Which of the crystals that contain sodium has the wanted formation energy

Which of 11 crystals that contain sodium has a formation energy of -2.93 eV/atom, within 0.08 eV/atom? The formation energy is calculated with PBEsol in VASP, one candidate at a time.

Values of the mean nearest-neighbour distance for all candidates, known from earlier calculations, are given here.

| candidate | structure | mean nearest-neighbour distance (Å) |
|---|---|---|
| NaHfCu3Se4 | P-43m | 2.50 |
| NaGeI3 | cubic perovskite | 3.12 |
| NaLiTa2O6 | Amm2 | 1.98 |
| CsNa3Se6 | Cm | 2.68 |
| Na4H3Cl | Pm-3m | 2.58 |
| Na2MgSeS | I2_12_12_1 | 2.65 |
| Na2Zn2S3 | P2_1/c | 2.43 |
| KNa2SbS4 | I-42m | 2.60 |
| Na2BiSbO6 | R3 | 2.07 |
| Na3BiSe4 | I-43m | 2.78 |
| NaBF4 | Cmcm | 1.56 |

Earlier data on crystals that contain sodium show a tendency that helps here. Those with a larger mean nearest-neighbour distance mostly also have a higher formation energy, and the next candidate is chosen accordingly.

First calculated is NaHfCu3Se4, and the result is -0.64 eV/atom. Because this is too high, we try NaBF4, which has a smaller mean nearest-neighbour distance (1.56 Å), and obtain -2.97 eV/atom. The search ends with this crystal, after two runs.